Exercise: screening crystals of space group Fm-3m by refractive index

Calculations with r2SCAN in the unnamed code, one candidate at a time, are used to find which of 12 crystals of space group Fm-3m has a refractive index of 2.257, within 0.030.

For each candidate, the minimum direct gap is available from earlier calculations, as listed here.

```
candidate  minimum direct gap (eV)
Cs2GeF6                      7.370
CaZrF6                       7.701
Ba2HfTiO6                    2.899
Cs2SnF6                      6.783
BaSrTi2O6                    2.214
Cs2SiF6                      8.094
CaSnF6                       6.669
K2TaSbO6                     3.397
Sr2SiGeO6                    2.092
Mg2TaAlO6                    2.473
Li2PtH6                      4.920
Ba2ZnMoO6                    2.707
```

Among crystals of space group Fm-3m, a larger minimum direct gap mostly goes with a lower refractive index, according to earlier results. This helps us choose the next candidate.

The first candidate is Cs2SiF6, and its refractive index comes out as 1.403. The value falls short, which points to a crystal with a smaller minimum direct gap. For Ba2HfTiO6 (minimum direct gap 2.899 eV) the calculation yields 2.245. We can stop here, since Ba2HfTiO6 gives 2.245, close enough to the target of 2.257.